Finding a crystal with the wanted defect formation energy among point defects in crystals that contain rhodium

To find which of 8 point defects in crystals that contain rhodium had a defect formation energy of 2.391 eV (tolerance 0.100 eV), I calculated the defect formation energy candidate by candidate using the unnamed plane-wave code with PBE. For each candidate, the maximum shift of a host atom from earlier calculations is shown in the table.

```
candidate,crystal structure,defect,max. shift of a host atom (Å)
Pd2Rh,CdI2 type,"Pd vacancy, cell of 26 atoms",0.1
PtRh,P4/mmm,"Pt-on-Rh antisite, cell of 32 atoms",0.0
LaRh3B2,P6/mmm,"La-on-Rh antisite, cell of 36 atoms",0.9
RhRu3,P-6m2,"Ru-on-Rh antisite, cell of 36 atoms",0.0
ZnRh2O4,spinel,"O vacancy, cell of 55 atoms",0.3
RhIr3O8,P2/m,"Ir vacancy (site 1 of 2), cell of 23 atoms",0.2
Na2LiRh3O6,C2/m,"Na vacancy, cell of 35 atoms",0.6
Li2Ga4PtRh,R-3m,"Li vacancy, cell of 31 atoms",0.2
```

I relied on a trend seen in earlier results for point defects in crystals that contain rhodium: a larger maximum shift of a host atom mostly came with a higher defect formation energy. My first pick was the Pt-on-Rh antisite in PtRh, with a result of 0.065 eV. Since the value was too low, I went for the Na vacancy in Na2LiRh3O6, with a larger maximum shift of a host atom of 0.6 Å. It came out at 1.863 eV. The last two points, on a straight line, pointed to a maximum shift of a host atom of about 0.8 Å. Among the remaining crystals, the La-on-Rh antisite in LaRh3B2 with 0.9 Å was closest. It gave 3.322 eV. After three runs, I stopped the search with nothing found. The target was 2.391 eV. The results and the search rule put the wanted maximum shift of a host atom between 0.6 Å and 0.9 Å, and no candidate left untried had a maximum shift of a host atom there. The nearest we got was the Na vacancy in Na2LiRh3O6, with 1.863 eV.